### Selection of a crystal with a given formation energy from crystals of space group C2/m

Which of 10 crystals of space group C2/m has a formation energy of −1.5516 eV/atom, within 0.0700 eV/atom? The formation energy is calculated with LDA in VASP 6.6.1, one candidate at a time. For each candidate, the mean atomic mass is available in advance, as shown below.

```
candidate   mean atomic mass (u)
Sc3Al2InN6                 32.31
ZrSiGe2O8                  32.71
YScInN3                    48.45
Zr6C5N                     51.78
ZrSiGe2Se8                 74.69
ZrSiGe2S8                  43.42
Y6ScInN8                   50.33
La2AlGaS6                  56.69
SiGe2SnO8                  35.00
Hf3SnSe8                  107.16
```

Earlier results for crystals of space group C2/m show that a higher mean atomic mass mostly goes with a higher formation energy. This is used to guide the choice of candidates.

The first crystal calculated is Zr6C5N, with a formation energy of −1.1694 eV/atom. The value exceeds the target. Next, ZrSiGe2S8 is chosen for its lower mean atomic mass (43.42 u), and −0.5862 eV/atom is obtained. For ZrSiGe2S8, the rule of thumb fails, as the result departs from the target. Other factors besides the mean atomic mass must play a part, and the search proceeds. Since the result is too high, a lower mean atomic mass is required. The candidate Sc3Al2InN6 (32.31 u) gives −1.5965 eV/atom. The search is ended here, since this crystal is the one sought. It was found after three runs.